Using MACE-MPA-0 in MACE, we look for the strain along [100] under uniaxial stress at which GeSnPb3C3 (Pmm2) reaches a volume per atom of 20.65 Å³, allowing a deviation of 0.01 Å³. Runs exist for -2.25, -1.5, -0.75 and 0 % and for no other settings, so the question has to be answered on this grid.

Our first run is at 0 %. It gives 20.71 Å³.

As stretching a crystal usually gives it more volume, and the present value is too high, the search moves towards −0.75 %. With this setting we obtain 20.65 Å³.

This result is close enough to the target of 20.65 Å³, and the search stops after two runs.